Screening crystals that contain bromine for effective electron mass

Calculations with AM05 in VASP, carried out for one candidate at a time, are used to find which of 9 crystals that contain bromine has an effective electron mass of 0.31 mₑ within 0.01 mₑ. The crystal structures were relaxed beforehand with PBEsol.

The band gap of every candidate is known from earlier calculations and is given in the following table.

```
candidate	structure	band gap (eV)
Cs2Ca2BrCl5	Cmmm	5.20
Cs2Sn2BrCl5	Cmmm	0.51
Cs2Ba2BrCl5	Cmmm	4.66
TlPbI2Br	P4/mmm	1.14
Cs2Ge2BrCl5	Cmmm	0.50
TlPbI2Br	P2_1/m	1.72
CaH12Br2O6	P321	4.33
CsKAg4IBrCl4	Pm	2.19
K2Ag4IBrCl4	Pm	2.04
```

Earlier calculations on crystals that contain bromine indicate that band gap and effective electron mass mostly rise together: a larger band gap usually accompanies a larger effective electron mass. The candidates are chosen accordingly. The initial calculation, for K2Ag4IBrCl4, yields 0.45 mₑ. As the result exceeds the target, the next candidate has a smaller band gap. This is Cs2Sn2BrCl5, at 0.51 eV, which gives 0.12 mₑ. The last two results, taken on a straight line, point to a band gap of about 1.39 eV. The closest remaining crystal, TlPbI2Br (P4/mmm) with 1.14 eV, gives 0.15 mₑ. The value lies below the target. The search therefore moves to TlPbI2Br (P2_1/m), with a larger band gap of 1.72 eV, and obtains 0.31 mₑ. The calculation for TlPbI2Br (P2_1/m) gives 0.31 mₑ, which meets the target of 0.31 mₑ. The search required four runs.